## How the biaxial strain in the (10-10) plane can be chosen to give MgScGaO4 (R3m) a required minimum direct gap

We wish to determine the biaxial strain in the (10-10) plane that brings the minimum direct gap of MgScGaO4 (R3m) to 2.978 eV, to within 0.030 eV. The calculations are made in CP2K with PBE. In the present case, a calculation can be run at 0, +1.5, +3 and +4.5 % only.

Our starting point is +4.5 %, which gives 2.578 eV. With the first run at an end of the range and its result too low, the remaining candidates lie on one side. +1.5 % is run next and gives 2.964 eV. Since this value is close enough to the target of 2.978 eV, the search is complete. It took two runs.